Finding a crystal with the required shear modulus among crystals of space group Cm that contain sulfur

Find which of 11 crystals of space group Cm that contain sulfur has a shear modulus within 0.80 GPa of 34.12 GPa. Each candidate is calculated in turn, using PET-MAD-S 1.6+D3(BJ) in UPET 0.3.1. From earlier calculations, the formation energies of the candidates are as follows.

| candidate | formation energy (eV/atom) |
|---|---|
| Ga6Te4SeS | -0.518 |
| TiPtSe2S2 | -0.909 |
| GaInSeS | -0.717 |
| Mo3Se2S4 | -0.960 |
| ZnCu2SiSeS3 | -0.670 |
| BiSb3Te3S3 | -0.216 |
| Bi4TeSe3S2 | -0.455 |
| GeSn2Se4S2 | -0.378 |
| WMoTe2S2 | -0.548 |
| Hf4PtSe2S8 | -1.516 |
| AlGa2Tl3Se3S3 | -0.509 |

We are guided by earlier results for crystals of space group Cm that contain sulfur: where the formation energy is higher, the shear modulus is mostly lower. Candidate 1 is BiSb3Te3S3, with a shear modulus of 9.64 GPa. Too low, so Mo3Se2S4 is tried next, with its lower formation energy of -0.960 eV/atom. Result: 34.16 GPa. This crystal therefore meets the requirement, which ends the search.